Search among crystals of space group P3m1 that contain bismuth by elastic constant C12

Using SevenNet 0.13.0 and SevenNet-0, the elastic constant C12 of 10 crystals of space group P3m1 that contain bismuth is calculated one candidate at a time until a value of 82 GPa within 3 GPa is found. Earlier calculations give the mean nearest-neighbour distance of every candidate, as listed in the following table.

```
candidate,mean nearest-neighbour distance (Å)
Li3LaBiP,2.7099
In2Au3SnBi3,2.9399
Hg2BiI,2.9467
InNi2CuBi,2.5640
Ni3Si5Bi,2.3605
InNi2AuBi,2.6392
AlIn2Bi3,2.8991
Al4Bi2SbP,2.6066
InNi2AgBi,2.6467
Co7Ag2Sn2Bi,2.5595
```

Earlier results for crystals of space group P3m1 that contain bismuth show that those with a larger mean nearest-neighbour distance mostly have a lower elastic constant C12. For crystals of space group P3m1 that contain bismuth, this is used to guide the choice.

For Co7Ag2Sn2Bi, the first candidate, an elastic constant C12 of 136 GPa is obtained.

With the result too high, AlIn2Bi3 is calculated next, as its mean nearest-neighbour distance of 2.8991 Å is larger. The value obtained is 25 GPa.

By linear estimate, the target corresponds to a mean nearest-neighbour distance of about 2.7247 Å. The next candidate is therefore Li3LaBiP, whose mean nearest-neighbour distance is 2.7099 Å. It gives 27 GPa.

A smaller mean nearest-neighbour distance is sought because the last value is too low. The candidate InNi2CuBi (2.5640 Å) is taken and gives 84 GPa.

The target of 82 GPa is met, so this is the crystal that was looked for.